The aim of this numerical experiment is to find, among 12 crystals that contain barium, one whose maximum zone-centre phonon frequency without LO shift is 558 cm⁻¹ within 20 cm⁻¹. The maximum zone-centre phonon frequency without LO shift is calculated with MACE-MPA-0 in MACE, one candidate at a time.

Earlier calculations provide the volume per atom for every candidate, and these values are collected in the table below.

| candidate | structure | volume per atom (Å³) |
|---|---|---|
| BaMgSn2O6 | P4/mmm | 13.75 |
| BaGaNi2Si | I4mm | 20.55 |
| BaPbP | P-6m2 | 31.97 |
| BaClF | P4/nmm | 24.39 |
| BaTiTeO2 | I4mm | 19.12 |
| Ba3Zr3In2C2 | P-4m2 | 26.76 |
| Ba2CaZr3O9 | Cmmm | 15.07 |
| BaYAg2O5 | P4/mmm | 15.10 |
| BaCaCu2Se4 | P4/mmm | 25.70 |
| BaTiSe3 | Amm2 | 26.60 |
| Ba2TiMoO6 | Fm-3m | 13.71 |
| BaAu4Sb2 | R-3m | 25.71 |

Among crystals that contain barium, a larger volume per atom has in earlier results mostly gone together with a lower maximum zone-centre phonon frequency without LO shift. The search uses this to decide which candidate to try.

We begin with BaAu4Sb2, and the calculation gives 121 cm⁻¹. This is too low, so the next candidate should have a smaller volume per atom. We choose BaMgSn2O6, whose volume per atom is 13.75 Å³, and obtain 762 cm⁻¹. By a straight line through the last two results, the target lies near a volume per atom of 17.56 Å³. BaTiTeO2 comes closest among the rest (19.12 Å³) and gives 437 cm⁻¹. From the last two results on a straight line, the target lies at about 17.12 Å³ in volume per atom. The run on BaYAg2O5 (15.10 Å³) gives 568 cm⁻¹. This crystal thus meets the target within the tolerance, which concludes the search after four runs.